**Search over strain along the line at right angles to a shortest lattice vector under uniaxial stress for a specified minimum direct gap of GeSnBi4Te8 (single layer)**

At what strain along the line at right angles to a shortest lattice vector under uniaxial stress does GeSnBi4Te8 (single layer) have a minimum direct gap of 0.92 eV, within 0.01 eV? This is determined by calculation, using PBE in VASP 6.6.1. For this study, calculations are possible at 0, +0.75, +1.5 and +3 % and at no other setting.

The first run, at +3 %, gives 0.85 eV. The initial run was made at a limit of the range, and its value is below the target. With only one side left to explore, the next run is +0.75 %. The result is 0.95 eV.

On a linear estimate the target lies at roughly +1.42 %, so the next run was at +1.5 %. It gives 0.92 eV. That is close enough to the target, and the search stops at this point.